We search for the strain along the line at right angles to a shortest lattice vector under uniaxial stress that brings the ionisation energy of GeS2 (single layer) to 5.594 eV. The tolerance is 0.006 eV. All runs use PBEsol in VASP. The settings available for runs are -1.5, 0, +1.5 and +3 %, and no others.

A run at 0 % comes first. It gives 5.576 eV.

Too low so far. To find the direction, we try +3 %. The result is 5.611 eV.

By a linear estimate, the target lies at about +1.5 %. The next run is at +1.5 %, the nearest available setting. It yields 5.596 eV.

This falls within the tolerance of the target value, 5.594 eV. The search ends after three runs.

All runs described above are listed here in order.

| strain (%) | ionisation energy (eV) |
|---|---|
| 0 | 5.576 |
| 3 | 5.611 |
| 1.5 | 5.596 |